Thickness of a film with (11-20) faces required for a target band gap in AlBN2 (P3m1)

For AlBN2 (P3m1), the thickness of a film with (11-20) faces is varied until the band gap is within 0.040 eV of 3.113 eV. The runs use HSE06 in VASP 6.6.1. All structures had previously been relaxed with PBEsol. Only the following settings can be computed: 4.3, 5.7, 7.1 and 8.6 Å.

The search begins at 8.6 Å, which gives 3.843 eV. The first run used the setting at one end of the range. Its value was too high. Only settings on one side are left, so 7.1 Å is next. It gives 3.623 eV. Since the last step fell short of the target, the next setting is 4.3 Å. The result is 3.119 eV. This run is within the tolerance. No further settings are tried.

The table below lists all runs described above in the order they were performed.

| thickness (Å) | band gap (eV) |
|---|---|
| 8.6 | 3.843 |
| 7.1 | 3.623 |
| 4.3 | 3.119 |